# Which of the crystals that contain titanium has the wanted density

The task is to find, among 10 crystals that contain titanium, a crystal with a density of 11.20 g/cm³, to within 0.20 g/cm³. Each candidate is calculated separately with PBE in GPAW.

Each candidate comes with a known mean atomic mass, as listed here.

```
candidate,structure,mean atomic mass (u)
TiTaW2,P4/mmm,149.1
Hf2TiN3,P-3m1,74.5
TiTaSi2Ge2,F222,71.7
TiSiGe,Fdd2,49.5
Ti2CdGeO6,R3,37.7
TiAl6Mo,P4/mmm,38.2
Hf2TiC2N,I4mm,73.8
Ti3Mn3Sn2,P-6m2,68.2
TiNi,P4/nmm,53.3
KLaHfTiO6,F-43m,50.0
```

Among crystals that contain titanium, a higher mean atomic mass has mostly gone with a higher density in earlier results. This helps us decide which candidate to try.

1. We start the search with Hf2TiC2N and obtain 10.52 g/cm³.
2. The result falls short of the target. So we look for a higher mean atomic mass and take Hf2TiN3, with 74.5 u. Its result is 11.14 g/cm³.

That is close enough to 11.20 g/cm³, and the search ends with this crystal.